For Li2FeIrO4 (R-3m), we seek the pressure that yields a volume per atom of 9.836 Å³ to within 0.030 Å³, by means of MACE-MPA-0 calculations in MACE. The search is restricted to the discrete settings 0, 1.5, 3 and 6 GPa.

At 0 GPa, the first run returns 9.989 Å³. The result to date is too high. It is established that pressure lowers the volume per atom, so the search continues with 3 GPa, for which a value of 9.690 Å³ is obtained. A linear estimate from the two latest runs gives approximately 1.5 GPa. Running at the nearest available setting, 1.5 GPa, yields 9.834 Å³. The target is reproduced within the tolerance, and the search terminates at this point.